Finding the biaxial strain in the (0001) plane at which Nb4Se3S5 (P3m1) reaches a target volume per atom

This section seeks the biaxial strain in the (0001) plane that brings the volume per atom of Nb4Se3S5 (P3m1) to 19.9 Å³, within 0.1 Å³. The calculations are done with PBE+D3(BJ) in VASP 6.6.1. Within this work, runs are possible at 0, +1, +2 and +3 % and at no other settings.

With +2 % as the first setting, the result is 20.3 Å³. It is known that stretching a crystal usually gives it more volume. With the present value too high, the next run therefore uses +1 %, which yields 19.9 Å³. Here the tolerance is met, and the search stops after two runs in total.